Picking out one of the crystals of space group P2_1/c by its band gap

Out of 9 crystals of space group P2_1/c, which one has a band gap of 0.82 eV within 0.10 eV? Candidates are calculated one at a time with TPSS in VASP to answer this. The geometries used here come from an earlier relaxation with PBE. For all candidates the mean atomic mass is known in advance, as shown in the following table.

| candidate | mean atomic mass (u) |
|---|---|
| RhSi | 65.50 |
| HfO2 | 70.16 |
| HfTaO4 | 70.57 |
| CdNiSb4 | 109.69 |
| LiLa2RuO6 | 48.18 |
| CdCoSb4 | 109.73 |
| SiGeO4 | 27.45 |
| GeSnO4 | 42.56 |
| ZrO2 | 41.07 |

Earlier results for crystals of space group P2_1/c show that those with a higher mean atomic mass mostly have a smaller band gap, which helps guide the choice of the next candidate. HfTaO4 was calculated first and gives a band gap of 0.00 eV. Being too low, this calls for a candidate with a mean atomic mass that is lower. LiLa2RuO6, at 48.18 u, gives 0.51 eV. The last two results, joined by a straight line, suggest a mean atomic mass of about 34.57 u. That makes ZrO2 the next choice, with 41.07 u, and it returns 3.73 eV. Following a linear estimate based on the last two results, a mean atomic mass near 47.50 u should hit the target. Among the candidates left, GeSnO4 (42.56 u) is nearest and gives 0.87 eV. That matches the target of 0.82 eV, and the search ends after four runs.